Aim: to find which of 10 crystals of space group I4_1/amd has a formation energy of −0.51 eV/atom, within 0.10 eV/atom. The formation energy is calculated with MACE-MPA-0 in MACE 0.3.16, one candidate at a time. The table below lists the mean nearest-neighbour distance of each candidate, taken from earlier calculations.

\begin{tabular}{lr}
\hline
candidate & mean nearest-neighbour distance (Å) \\
\hline
CrB & 1.96 \\
VWSi4 & 2.58 \\
ScAsO4 & 1.80 \\
LiAlO2 & 1.91 \\
TiB2 & 1.94 \\
WMoSi4 & 2.61 \\
PdO2 & 2.00 \\
NbRuN2 & 2.10 \\
ScNO4 & 1.52 \\
ScPO4 & 1.66 \\
\hline
\end{tabular}

Earlier results for crystals of space group I4_1/amd show that those with a larger mean nearest-neighbour distance mostly have a higher formation energy. This guides the choice of candidates.

1. The first candidate is VWSi4, and its formation energy comes out at −0.40 eV/atom.
2. The result exceeds the target. The next candidate therefore has a smaller mean nearest-neighbour distance: NbRuN2 (2.10 Å), which gives −0.25 eV/atom.
3. Against the rule of thumb, NbRuN2 lies further from the target than before. The mean nearest-neighbour distance evidently does not decide the matter alone, and the search goes on. Since the value lies above the target, PdO2 is chosen for its smaller mean nearest-neighbour distance of 2.00 Å. Its result is −0.32 eV/atom.
4. Since the value lies above the target, TiB2 is chosen for its smaller mean nearest-neighbour distance of 1.94 Å. Its result is −1.03 eV/atom.
5. This is too low, so a crystal with a larger mean nearest-neighbour distance is taken next: CrB, with 1.96 Å. It gives −0.54 eV/atom.

The crystal sought has thus been found, and the search is complete.